Setting the volume per atom of TiReMo2S8 (Pmm2) by biaxial strain in the (010) plane

Which biaxial strain in the (010) plane gives TiReMo2S8 (Pmm2) a volume per atom of 17.291 Å³? A deviation of up to 0.030 Å³ is accepted. The volume per atom is calculated with PBE+D3(BJ) in the unnamed code. Only -1, -0.5, 0, +0.5 and +1 % are open to calculation.

The first run, at -1 %, gives 16.792 Å³. The result is too low, and stretching a crystal usually gives it more volume. So 0 % is the next setting. It yields 17.109 Å³. A straight line through the last two runs reaches the target near +0.57 %. The nearest available setting is +0.5 %, which gives 17.271 Å³. The target is 17.291 Å³, and this result lies within the tolerance. We stop here.